Searching crystals of two elements for a given minimum direct gap

Which of 12 crystals of two elements has a minimum direct gap of 0.963 eV, within 0.070 eV? The minimum direct gap was calculated for one candidate at a time with LDA in Quantum ESPRESSO. All calculations start from structures relaxed with rev-vdW-DF2.

Each candidate is listed below together with its known mean atomic mass.

| candidate | structure | mean atomic mass (u) |
|---|---|---|
| WTe2 | P6_3/mmc | 146 |
| TlF | Pbcm | 112 |
| SnTe | P6_3/mmc | 123 |
| TlF | P4/nmm | 112 |
| BN | P6_3/mmc | 12 |
| SnO | P4/nmm | 67 |
| SnO | Pmn2_1 | 67 |
| WS2 | P6_3/mmc | 83 |
| SnO | Cmce | 67 |
| SnS2 | P6_3mc | 61 |
| HfSe2 | CdI2 type | 112 |
| MoTe2 | P6_3/mmc | 117 |

Within crystals of two elements, the mean atomic mass and the minimum direct gap have mostly moved in opposite directions in earlier results, those with a higher mean atomic mass having a smaller minimum direct gap. The next candidate is chosen accordingly. Starting with SnO (Pmn2_1), the result is 1.991 eV. To lower the result, a candidate with a higher mean atomic mass is needed. TlF (P4/nmm), at 112 u, gives 2.745 eV. The result for TlF (P4/nmm) does not follow the expected trend and moves away from the target. The mean atomic mass is therefore only a partial guide, and further candidates are considered. The next candidate is SnTe, selected for its higher mean atomic mass of 123 u, since the previous value was too high. Its result is 0.404 eV. The last two results define a straight line. It reaches the target at a mean atomic mass of about 120 u. Among those left, MoTe2 is closest, at 117 u, and gives 1.017 eV. This is the crystal that was looked for, and the search concludes after four runs.